Among 13 crystals that contain carbon, the one with an effective hole mass of 0.404 mₑ, within 0.060 mₑ, is sought. The effective hole mass is calculated for one candidate at a time with PBEsol in VASP 6.6.1. For each candidate, the minimum direct gap has been obtained in earlier calculations. These values are collected in the table below.

```
candidate,structure,minimum direct gap (eV)
CO2,P2_1/c,6.206
Si2PbC3,P6_3mc,1.114
HfSiCO6,P1,4.657
GaInC3N6,R3c,2.026
CdCS3,R-3c,1.413
CaCd2C3N6,C2/m,2.784
Si3SnC4,P-43m,1.768
Be2C,antifluorite,4.102
Si7GeC8,P3m1,3.225
Sc4TeSeC2,R3m,0.368
Al2H2C,I-4m2,1.848
KAsCO,R3m,3.132
GaC2N,P222_1,0.598
```

For crystals that contain carbon, a larger minimum direct gap has been found in earlier results to go mostly with a larger effective hole mass, and the selection was guided accordingly.

The calculation for GaInC3N6, chosen as the first candidate, gives 1.921 mₑ.

With the result above the target, GaC2N is selected next for its smaller minimum direct gap of 0.598 eV. This yields 0.390 mₑ.

This is within the tolerance of the target, 0.404 mₑ, and this crystal is therefore identified as the one sought. The search ended after two runs.